Dependence of the strain normal to the plane of Co (hcp) on biaxial strain in the (0001) plane

Calculations with PBEsol in VASP 6.6.1 were used to establish at which biaxial strain in the (0001) plane the strain normal to the plane of Co (hcp) comes to 1.1 %, with a tolerance of 0.1 %. Calculations are available only at -2, -1, +1 and +2 %.

Starting at +2 % gave -1.1 %. Because a crystal that is stretched in a plane usually gets thinner across it, a result that is too low indicates on which side the next setting lies. +1 % was therefore run, giving -0.6 %. Joining the last two results by a straight line puts the target at roughly -2.4 %. At -2 %, the nearest available setting, the result was 1.1 %. With this result inside the tolerance, the search was concluded after three runs.